# Adjusting the share of P replaced by S to set the maximum gap near the Fermi level of SiGe5AsP5 (sheet)

We sought the share of P replaced by S at which SiGe5AsP5 (sheet) had a maximum gap near the Fermi level of 0.419 eV, within 0.050 eV, and answered the question with PBE in the unnamed plane-wave code. Only the settings 0, 6.67, 10 and 20 % were open to calculation.

Starting at 10 %, the calculation gave 1.256 eV.
As the result lay above the target and the direction was not yet known, a second run was made at 20 %. This gave 0.449 eV.
This lay within the tolerance of the target, and the search ended there after two runs.